The target was a volume per atom of 21.166 Å³ for In2AsN (P3m1), within 0.010 Å³, reached by varying the biaxial strain in the (10-10) plane. The calculations used PBEsol in VASP 6.6.1. Runs were possible only at -1.5, -1, -0.5 and 0 %.

Run 1 was made at 0 % and gave 21.263 Å³. It is known that stretching a crystal usually gives it more volume. Because the current value was too high, −1 % was chosen next. It gave 21.060 Å³. The last two results, joined by a straight line, pointed to about −0.48 %. The nearest setting was −0.5 %, which gave 21.161 Å³. This was within the tolerance, and the search for 21.166 Å³ ended after three runs.

The runs were carried out in the following order.

| strain (%) | volume per atom (Å³) |
|---|---|
| 0 | 21.263 |
| −1 | 21.060 |
| −0.5 | 21.161 |